**Search of crystals of space group P3m1 for a specified value of mean nearest-neighbour distance**

The aim is to identify which of 12 crystals of space group P3m1 has a mean nearest-neighbour distance of 2.569 Å, within 0.030 Å. The mean nearest-neighbour distance is calculated for one candidate at a time, using LDA in Quantum ESPRESSO.

For all candidates, the mean atomic mass is available in advance. The values are as follows.

```
candidate   mean atomic mass (u)
ZrHfAlN3                   56.45
GaB2P3                     30.71
ZrHf2Nb3N6                 67.58
Ga2AsP                     61.34
TiWCN                      64.43
CdHgTeS                   118.16
B2TeC                      40.31
InNiCu                     79.02
Al3BN4                     18.47
GaAlAs2                    61.64
Mo2SeS3                    61.18
B2SbN                      39.35
```

Previous calculations on crystals of space group P3m1 show a tendency for the mean nearest-neighbour distance to be larger when the mean atomic mass is higher. This tendency informs the choice of the next candidate.

For ZrHf2Nb3N6, the first crystal considered, the calculation gives 2.199 Å.

This is too low, so a crystal with a higher mean atomic mass is chosen next: CdHgTeS, with a mean atomic mass of 118.16 u. It gives 2.575 Å.

This is the crystal that was sought, and the search concludes here.